We look for the thickness of a film with (100) faces that gives CoNiSi2 (Pmn2_1) a density of states near the Fermi level of 0.48 states/eV per atom, within 0.01 states/eV per atom. Each run is an LDA calculation in SIESTA 5.4.2. A separate method, PBEsol, was used earlier to relax the crystal structures. Runs were possible at a fixed set of settings only. These were 4.7, 6.3, 7.8 and 9.4 Å.

At 9.4 Å, the calculation gives 0.42 states/eV per atom. With 7.8 Å, the value is 0.48 states/eV per atom. This setting comes next because the first run, at one end of the range, gave a value that was too low. Only one side was left to try. The target is reached, and the search ends after two runs.